Calculations with r2SCAN, performed in Quantum ESPRESSO 7.5, are used to determine the pressure at which Si3N4 (P6_3/m) attains a band gap of 5.06 eV, within 0.01 eV. The crystal structures were relaxed beforehand with PBEsol, a different method from the one used for these values. No settings other than 0, 4, 8 and 16 GPa are accessible to calculation.

Starting at 0 GPa, the calculation gives 5.00 eV. The value from the first run was too low, and that run already used an extreme setting. So the search can only go one way. 8 GPa comes next and gives 5.11 eV. A linear estimate from the last two runs places the target near 4.4 GPa. The closest available setting is 4 GPa, which gives 5.06 eV. As this is within the tolerance of the target value, no further runs were made. The search required three runs.